Which of the crystals that contain strontium has the density of states near the Fermi level we need

This search covers 9 crystals that contain strontium and looks for a density of states near the Fermi level of 0.676 states/eV per atom within 0.020 states/eV per atom, using PBE as implemented in Elk 10.4.9 for one candidate after another. The crystal structures were relaxed beforehand with PBEsol, not with the method used for these values. The table below lists the mean atomic mass of each candidate, which is already known.

```
candidate    structure  mean atomic mass (u)
SrGa2           P6/mmm                 75.69
SrNiAgAs2        I-4m2                 80.81
SrPt2      cubic Laves                159.26
SrSi              Cmcm                 57.85
SrAl2Si2         P-3m1                 39.55
SrSi2        CdI2 type                 47.93
SrAl4           I4/mmm                 39.11
SrHg         CsCl type                144.11
SrCd         CsCl type                100.02
```

Earlier results tell us that for crystals that contain strontium, the density of states near the Fermi level is mostly higher when the mean atomic mass is higher. That guides the choice here. Our first calculation is for SrAl4: 0.254 states/eV per atom. Too low. The next candidate is SrHg, with a higher mean atomic mass of 144.11 u, and it gives 0.616 states/eV per atom. Below target, so we go to SrPt2, whose mean atomic mass is higher at 159.26 u. Result: 0.671 states/eV per atom. This is close enough to the target of 0.676 states/eV per atom, and the search ends with this crystal after three runs.